For SiO2 (rutile), the share of Si replaced by Ge is sought at which the lattice parameter c comes to 2.86 Å, with a tolerance of 0.01 Å. The runs are PBEsol calculations performed in VASP. Calculations can be carried out only at 0, 25, 50, 75 and 100 %.

Starting at 50 %, the calculation returns 2.79 Å. The first result lies below the target, but the direction in which to proceed cannot be inferred from one run. At 25 %, the value is 2.74 Å. Linear estimation from the last two results places the target near 85 %. The closest setting available is 75 %, where the value is 2.84 Å. The change was in the right direction but insufficient, so the next run is made further on, at 100 %. It yields 2.89 Å. The available settings do not include one that reaches 2.86 Å within the tolerance. The results for the neighbouring settings 75 % and 100 % lie on either side of it, with 75 % the closer at 2.84 Å. Linear interpolation between these results gives about 85 %.